Finding the strain along [100] under uniaxial stress at which W3MoC4 (Amm2) reaches a set density

The task is to find the strain along [100] under uniaxial stress at which W3MoC4 (Amm2) has a density of 13.541 g/cm³, to within 0.009 g/cm³. I use PBE in VASP for the runs. Runs are possible at 0, +0.75, +1.5 and +2.25 %, and at no settings outside this list.

The first run, at 0 %, gives 13.721 g/cm³. At this point the result was too high. It is known that stretching a crystal usually lowers its density, so the next run used +1.5 % and gave 13.603 g/cm³. From the last two runs, a linear estimate gives roughly +2.29 %. I use +2.25 %, as close as the settings allow, and get 13.545 g/cm³. This result is close enough to the target of 13.541 g/cm³, and I end the search after three runs.